For Rh (fcc), which pressure gives a mean nearest-neighbour distance of 2.655 Å? Within 0.002 Å is close enough. Calculations with WC in Quantum ESPRESSO 7.5 will tell. We can only run the calculations at 0, 5, 10 and 15 GPa.

To begin, we take 0 GPa. This yields 2.682 Å. The current value is too high. It is known that pressure usually brings the atoms closer together. This points towards 10 GPa, which gives 2.654 Å. The result falls within the tolerance. No further runs are needed.